# Locating the biaxial strain in the (100) plane at which SnO2 (rutile) reaches a set in-plane stress

At which biaxial strain in the (100) plane does the in-plane stress of SnO2 (rutile) reach 9.7 GPa, within 1.0 GPa? We answer this with rigid-ion Morse calculations in LAMMPS 22 Jul 2025. The available runs cover -3, -1.5, +1.5 and +3 % and no other settings.

The search begins at -1.5 %, which gives -5.1 GPa. Setting +1.5 % is tried next and gives 4.7 GPa. The choice follows from the last result being too low, since more stretching needs more tensile stress.

A straight line through the last two runs reaches the target at about +3.0 %. The nearest available setting is +3 %, which gives 9.0 GPa. With this, the target is met and the search is complete.